Here it is shown how the strain along [111] under uniaxial stress can be found at which the transverse strain of Na2O (antifluorite) equals -0.340 % to within 0.070 %. Each run is a calculation with PBE in the unnamed code. The choice of settings is limited, since a run can be set up only at -2.4, -1.2, +1.2 and +2.4 %.

First, the calculation is run at +2.4 %, giving -0.640 %.

So far the result is too low. It is known that a crystal that is stretched in one direction usually shrinks across it. Accordingly, -1.2 % is tried next, and 0.338 % is obtained.

The next setting is found with a straight line through the last two runs, which meets the target at about +1.3 %. At +1.2 %, the nearest setting available, a value of -0.326 % is obtained.

This is within the tolerance, so the search is complete.